Calculations with PET-OMAD-S in UPET were used to determine the share of Ga replaced by In at which the lattice parameter c of Al2Ga3Sb4As (Imm2) reaches 30.5896 Å, within 0.0700 Å. No settings other than 0, 33.3, 66.7, 83.3 and 100 % were considered in the calculations.

At 83.3 %, the first run yields 31.2596 Å. This is too high, and the direction cannot be told from one run, so a second run is made at 33.3 %, giving 30.5483 Å. This value lies within the tolerance, so the search was concluded after two runs.